### Screening crystals that contain phosphorus by density

A density of 9.07 g/cm³, within 0.20 g/cm³, is sought among 8 crystals that contain phosphorus. The density of each candidate is obtained separately from a PBEsol calculation in VASP. The candidates are listed below together with their known mean atomic mass.

```
candidate   structure  mean atomic mass (u)
GaIn4As2P3        R3m                    77
GaBP2O8           P-4                    23
Nb2BP        P6_3/mmc                    57
Mg6SbAs2P        Fmm2                    45
VPO4             Cmcm                    24
Al3AsP2        C222_1                    36
Ca3Ag3AsP2        P-6                    65
TaWMo2P4         Amm2                    85
```

Earlier results for crystals that contain phosphorus show that those with a higher mean atomic mass mostly have a higher density, and this guides the choice of candidates.

The calculation for VPO4, the first candidate, yields a density of 3.80 g/cm³.

Since the result lies below the target, the next candidate should have a higher mean atomic mass. The crystal GaIn4As2P3, with 77 u, gives 5.04 g/cm³.

That is too low, so a crystal with a higher mean atomic mass is chosen next: TaWMo2P4, whose mean atomic mass is 85 u. It gives 9.74 g/cm³.

The search ends here without a match. Taken together, the results so far and the rule that guided the search place the mean atomic mass of the wanted crystal between 77 u and 85 u, yet none of the untried candidates falls in that range. The closest value found was that of TaWMo2P4, at 9.74 g/cm³.